SnSiO4 (Cmmm): the biaxial strain in the (001) plane for a given band gap

The question is which biaxial strain in the (001) plane brings the band gap of SnSiO4 (Cmmm) to 2.00 eV within 0.01 eV. It is answered by runs with PBE in Quantum ESPRESSO 7.5. The geometries come from an earlier relaxation with PBEsol. Results can be obtained at -0.5, 0, +0.5 and +1 % only.

The search begins at 0 %, which gives 2.17 eV.

This is too high. One run does not show which way to go, so a second run follows at -0.5 %. It gives 2.25 eV.

The linear estimate from the last two runs is about +1.06 %. The next run uses the nearest available setting, +1 %, and gives 2.01 eV.

This is within the tolerance of the target. The search ends with three runs in total.